This search goes through 15 crystals of space group C2/m that contain carbon, calculating one shear modulus at a time with PET-MAD-S 1.6 in UPET 0.3.1, until one comes within 5.0 GPa of 119.4 GPa.

The table below collects the formation energy of the candidates, taken from earlier calculations.

<table>
<tr><th>candidate</th><th>formation energy (eV/atom)</th></tr>
<tr><td>ZrHfMo2C4</td><td>-0.55</td></tr>
<tr><td>Ta3V2C5</td><td>-0.67</td></tr>
<tr><td>HfTi2C3</td><td>-1.05</td></tr>
<tr><td>HfTa3C2</td><td>-0.73</td></tr>
<tr><td>MgZn2C3N6</td><td>-0.38</td></tr>
<tr><td>Ta3NbC4</td><td>-0.73</td></tr>
<tr><td>Zr4TiC5</td><td>-1.01</td></tr>
<tr><td>ZrHf5C2N4</td><td>-1.71</td></tr>
<tr><td>Hf5CN4</td><td>-1.80</td></tr>
<tr><td>TiNbCN</td><td>-1.27</td></tr>
<tr><td>ZrTa3C2</td><td>-0.69</td></tr>
<tr><td>Hf2V2CN3</td><td>-1.36</td></tr>
<tr><td>Sr2ZrAs4C</td><td>-0.20</td></tr>
<tr><td>Hf4TiC5</td><td>-1.09</td></tr>
<tr><td>Ti2VCN2</td><td>-1.48</td></tr>
</table>

We can narrow the search with a trend seen in earlier results for crystals of space group C2/m that contain carbon: those with a higher formation energy mostly have a lower shear modulus.

For ZrTa3C2, the first candidate, the calculated shear modulus is 106.3 GPa.

The value lies below the target. We therefore choose a crystal with a lower formation energy, namely HfTa3C2 (-0.73 eV/atom), which gives 118.8 GPa.

With a result this close to 119.4 GPa, this crystal is the answer, found after two runs.